For W4MoN5 (P-6m2), the question is which biaxial strain in the (0001) plane brings the mean nearest-neighbour distance to 2.1631 Å, within 0.0009 Å. Runs with PBEsol in VASP settle it. For this question the available settings are -1.6, -0.8, 0, +0.8 and +1.6 %, and the answer must be drawn from among them.

The first run, at 0 %, gives 2.1722 Å. It helps here to recall that stretching a crystal usually moves its atoms apart. The value obtained so far is too high, so the next run uses -0.8 %, on the side this indicates, and yields 2.1676 Å. The last two runs, joined by a straight line, point to roughly -1.58 %. At -1.6 %, the nearest available setting, the result is 2.1631 Å. This lies within the tolerance of the target, so the search ends after three runs.

The following table summarizes the runs just described, listed in the order in which they were made.

| strain (%) | mean nearest-neighbour distance (Å) |
|---|---|
| 0 | 2.1722 |
| -0.8 | 2.1676 |
| -1.6 | 2.1631 |